### Picking a crystal from the crystals of space group Pm-3m by its shear modulus

Goal: among 10 crystals of space group Pm-3m, one with a shear modulus of 97.61 GPa, within 4.00 GPa. I run LDA in Quantum ESPRESSO 7.5 on the candidates one after the other.

Earlier calculations give the following mean nearest-neighbour distances for the candidates:

```
candidate	mean nearest-neighbour distance (Å)
Hf4CN3	2.247
Y4As3P	2.832
SrSn3Te4	3.158
ScPb3S4	2.848
LaB6	1.836
La4Sb3As	3.162
Sc3AuN	2.330
SnPb3Te4	3.168
Ba3CdO4	2.652
Sc3AlN	2.343
```

Previous results for crystals of space group Pm-3m link a larger mean nearest-neighbour distance with a lower shear modulus in most cases, and I choose the next candidate with that in mind.

Starting with ScPb3S4, I get a shear modulus of 29.72 GPa. That is too low, so next is a crystal with a smaller mean nearest-neighbour distance: Sc3AlN, at 2.343 Å. It gives 96.61 GPa. This is within tolerance, so the search ends here after two runs.